The task is to find, among 10 crystals with the zinc-blende structure, one with a band gap of 2.344 eV, within 0.100 eV. Candidates are calculated one by one with PBEsol in FLEUR. Before these calculations, the structures had been relaxed with HSE06.

For guidance, here is the known mean atomic mass of each candidate:

\begin{tabular}{lr}
\hline
candidate & mean atomic mass (u) \\
\hline
BN & 12.41 \\
SrO & 51.81 \\
MnTe & 91.27 \\
CdTe & 120.00 \\
CdSe & 95.69 \\
MgSe & 51.64 \\
InP & 72.90 \\
MgS & 28.18 \\
GaN & 41.87 \\
SiGe & 50.36 \\
\hline
\end{tabular}

Earlier work on crystals with the zinc-blende structure links mean atomic mass to band gap. A higher mean atomic mass mostly comes with a smaller band gap. The choice of candidates follows this. The search begins with MgSe. The result is 2.486 eV. This is too high. The next candidate should have a higher mean atomic mass. SrO, at 51.81 u, gives 2.386 eV. Its result meets the target of 2.344 eV. This crystal is the answer.